### Searching among films with (010) faces that contain phosphorus for a chosen electron affinity

Which of 13 films with (010) faces that contain phosphorus has an electron affinity of 4.112 eV, to within 0.040 eV? To find out, the electron affinity is calculated for one candidate at a time with PBE in CP2K. The crystal structures had already been relaxed with PBEsol before these calculations were made.

For each candidate, the band gap has already been calculated. Those values are as follows.

```
candidate             crystal structure                   film  band gap (eV)
Al2In3SbP4(010)                      Cm                  8.2 Å          1.293
AlGa3As2P2(010)                      Cm                  5.9 Å          0.307
Sc5Al5In10P4N16(010)                  –  8 Å, P at the surface          1.221
In3SbAsP(010)                      Imm2                  4.4 Å          1.013
GaIn4As4P(010)                     Imm2                  6.3 Å          0.178
AlIn2SbP2(010)                     Imm2                 10.6 Å          0.392
Al3Ga2P4N(010)                       Cm                  5.6 Å          0.652
Al5As3P2(010)                        Cm                  7.9 Å          1.240
Al3As2P(010)                         Cc                 11.9 Å          1.025
Al6Sb3As2P(010)                      Cm                 18.7 Å          0.450
In6AsP5(010)                         Cm                 18.8 Å          0.869
AlGa2AsP2(010)                     Imm2                  5.9 Å          0.271
Ga2AsP(010)                          Cm                 11.7 Å          1.269
```

Among films with (010) faces that contain phosphorus, a larger band gap has usually gone together with a smaller electron affinity. That pattern steers the search. We start with In3SbAsP(010), which gives 3.794 eV. The last result is too low. Going to a smaller band gap means Al3Ga2P4N(010), with 0.652 eV, and its result is 4.929 eV. A straight line through the last two points suggests a band gap near 0.912 eV. Of those left, In6AsP5(010) (0.869 eV) comes closest, and yields 4.323 eV. Here the search runs out of candidates. The guiding rule and the figures gathered over three runs suggest that the crystal in question ought to have a band gap between 0.869 eV and 1.013 eV. None of the untried crystals falls within those bounds, however. The best result remains that of In6AsP5(010), at 4.323 eV.